We look for the strain along [001] under uniaxial stress that gives TiSi (Cmmm) a Fermi velocity of 4.437 ×10⁵ m/s, to within 0.009 ×10⁵ m/s, using WC in Elk 10.4.9. We take structures that were relaxed beforehand with PBEsol, not with the method of these calculations. The only settings we can calculate are -3.6, -2.4, -1.2 and 0 %.

At 0 % the calculation returns 4.621 ×10⁵ m/s. The value from the first run, at an end of the range, is too high. The search therefore continues on the remaining side with −1.2 %, and the result is 4.588 ×10⁵ m/s.

The trend is right but the step too small. We push on to −2.4 % and obtain 4.528 ×10⁵ m/s. From the last two runs a straight line gives roughly −4.2 %. We take −3.6 % as the nearest setting. Result: 4.438 ×10⁵ m/s. This is within the tolerance, so the search stops here.